Which of 13 crystals that contain iron has a formation energy of -1.80 eV/atom, within 0.03 eV/atom? We calculate the formation energy for one candidate at a time, with PBEsol in GPAW. The mean nearest-neighbour distance of every candidate is known from earlier calculations. Here they are.

```
candidate	mean nearest-neighbour distance (Å)
Fe2GeP (P-6m2)	2.288
KFeTe2 (C2/c)	2.748
VFeAs2 (P-3m1)	2.408
VFeO3 (R32)	1.951
Fe6Si (R-3m)	2.406
TiV2Fe3 (P-3m1)	2.456
GaFe2Co3 (P4/mmm)	2.434
MnFeW2Si4 (Pmm2)	2.395
FeCo2Ni (P-6m2)	2.455
FeNi (WC type)	2.480
Zn2FeW (P4/mmm)	2.610
FeCoB2 (P2_1/m)	1.952
FeMoP (Pnma)	2.278
```

Earlier results hold a useful hint for crystals that contain iron. Those with a larger mean nearest-neighbour distance tend to have a higher formation energy. So the mean nearest-neighbour distance guides the search.

The search begins with TiV2Fe3, which gives -0.25 eV/atom.

This lies above the target. So we move to a smaller mean nearest-neighbour distance. VFeO3 has 1.951 Å and gives -1.78 eV/atom.

So this is the crystal we were looking for.